Which biaxial strain in the (001) plane brings the density of Ge5Sn3 (Pm) to a set value?

We look for the biaxial strain in the (001) plane that brings the density of Ge5Sn3 (Pm) to 5.456 g/cm³, with a tolerance of 0.008 g/cm³. Each run uses r2SCAN in VASP 6.6.1. Only the settings -0.5, 0, +0.5 and +1 % are available for runs.

The search begins at 0 %, which gives 5.429 g/cm³.

So far the result is too low. We know that stretching a crystal usually lowers its density. This tells us which side to search, and the next run uses -0.5 %, which gives 5.471 g/cm³.

None of the available settings works. The results for -0.5 % and 0 % enclose the target of 5.456 g/cm³, and both lie outside the tolerance. Of the two, -0.5 % comes closest with 5.471 g/cm³. A linear estimate places the target at about -0.32 %.